Among 15 crystals that contain indium, one with a minimum direct gap of 1.9 eV, within 0.2 eV, is sought. The minimum direct gap is obtained with G0W0@PBEsol in VASP, one candidate per run. The calculations use geometries relaxed earlier with PBE.

For each candidate, the mean atomic mass is available in advance:

| candidate | structure | mean atomic mass (u) |
|---|---|---|
| Sc3InN4 | P-43m | 38.21 |
| Al3InO6 | R3 | 29.18 |
| AlInP2 | P-4m2 | 50.94 |
| GaIn3S6 | R3 | 60.65 |
| Sc3InO6 | R3 | 34.57 |
| YIn2N3 | Immm | 60.09 |
| ScInCu2O4 | P-3m1 | 43.86 |
| GaInO3 | R32 | 46.51 |
| AlInCu2O4 | P-3m1 | 41.61 |
| InP | wurtzite | 72.90 |
| GaInO3 | P6_3/mmc | 46.51 |
| GaInCu2O4 | P-3m1 | 46.95 |
| InBN2 | P3m1 | 38.41 |
| AlInO3 | P6_3/mmc | 37.96 |
| Sc2InN3 | P-3m1 | 41.13 |

The candidates are crystals that contain indium. For such crystals that contain indium, earlier results link a higher mean atomic mass with a smaller minimum direct gap in most cases. The choice relies on this link. Starting with Sc2InN3, the result is 3.1 eV. To bring the value down, GaInCu2O4 is calculated next, with a higher mean atomic mass of 46.95 u. It yields 2.0 eV. This is within the tolerance. The search ends after two runs with this crystal.